The question addressed is which pressure gives Al4SbPS3 (P-6m2) a mean nearest-neighbour distance of 2.42 Å to within 0.01 Å. The answer comes from a series of PBE calculations in ABINIT. Runs are possible only at the following settings: 0, 2, 4 and 8 GPa.

The first run, at 0 GPa, gives 2.46 Å. The latest result is too high. The next setting is taken from the side indicated by the fact that pressure usually brings the atoms closer together, so the search proceeds to 4 GPa, where the value is 2.42 Å. This meets the target within the allowed tolerance, and the search ends with two runs in total.